Setting strain along [0001] under uniaxial stress to reach a chosen c-axis Drude plasma energy in Al3Ni2 (P-3m1)

The c-axis Drude plasma energy of Al3Ni2 (P-3m1) is to be brought to 4.383 eV, within 0.006 eV, by adjusting the strain along [0001] under uniaxial stress. All runs use PBEsol in the unnamed code. Results can be obtained at 0, +1, +2 and +3 %. Intermediate or additional settings are not available.

A first calculation is made at 0 %, with the result 4.559 eV. An extreme setting was used for the first run, and the resulting value exceeded the target. The remaining settings all lie on one side of it. Of these, +1 % came next and gave 4.536 eV. The direction was correct, though the step was too small. At +2 %, further on, the value is 4.387 eV. With this result inside the tolerance, the search stops.